The question for ZnCdTe2 (R3m) is at which pressure its minimum direct gap reaches 0.792 eV, within 0.007 eV. We answer it with revPBE calculations in FLEUR. The geometries were taken as relaxed with PBE, a different method from the one used for these results. The choice is restricted to the settings we can actually run, which are 0, 0.5, 1 and 2 GPa.

Our first run is at 0 GPa. It comes out at 0.726 eV. Too low at the very first setting, which was already at the edge of the range. So the search can only continue on one side, and 0.5 GPa is the next stop. It returns 0.762 eV. The straight line through the two most recent runs hits the target around 0.92 GPa. At 1 GPa, the nearest available setting, we get 0.796 eV. Good enough: it is inside the tolerance band around 0.792 eV, so no further runs are needed.